### Finding the biaxial strain in the (110) plane that gives Co2PdPt (P4mm) a chosen mean nearest-neighbour distance

Our question: at what biaxial strain in the (110) plane does the mean nearest-neighbour distance of Co2PdPt (P4mm) reach 2.66 Å, within 0.01 Å? We answer it with SevenNet-l3i5 calculations in SevenNet. The answer must come from the settings we can actually run. Those are -3.6, -2.4, -1.2 and 0 %, and only those.

Our starting point is -3.6 %. There the value is 2.57 Å. We are too low at the moment. Recall that stretching a crystal usually moves its atoms apart. This points us to -2.4 %, which gives 2.60 Å.

From a straight line through the last two results, we expect the target near 0.0 %. The nearest setting on offer is 0 %. There we get 2.66 Å. That meets the tolerance. No further runs are needed.